This section reports on a search for the biaxial strain in the (001) plane at which Ag4Br3Cl (Pm-3m) attains a maximum zone-centre phonon frequency without LO shift of 128.27 cm⁻¹, with a tolerance of 1.00 cm⁻¹. All runs use PBE in the unnamed code. Calculations can be carried out only at the following settings: -2.4, -1.6, -0.8 and 0 %.

The initial run was made at 0 % and produced 125.42 cm⁻¹. The starting setting was the most extreme one available. Its value fell short of the target. Settings on the far side do not exist, so the search moved the other way. With -1.6 %, the value is 137.71 cm⁻¹. Since the target falls between the values obtained at -1.6 % and 0 %, an intermediate setting, -0.8 %, was chosen next. The result was 131.34 cm⁻¹. No setting was found. The settings -0.8 % and 0 % are neighbours, and their results enclose the target of 128.27 cm⁻¹, but each lies outside the tolerance. The result of 0 %, 125.42 cm⁻¹, is the closer one. By linear interpolation, the target corresponds to approximately -0.39 %.